## MoSe2 (P6_3/mmc): the biaxial strain in the (0001) plane that gives a chosen band gap

Goal: the biaxial strain in the (0001) plane at which the band gap of MoSe2 (P6_3/mmc) reaches 0.703 eV, within 0.005 eV. Calculations use LDA in Quantum ESPRESSO. The choice is limited to -2.25, -1.5, -0.75 and 0 %. Runs at other settings are not possible.

First setting −0.75 %. The value comes out as 0.732 eV. This is too high. One run does not show which way to go, so a second run is made at −1.5 %. It gives 0.766 eV. By a straight line through the last two results, the target lies near −0.11 %. 0 % is the closest setting available. It yields 0.703 eV. The target was 0.703 eV. This result is within the tolerance. No further runs are needed.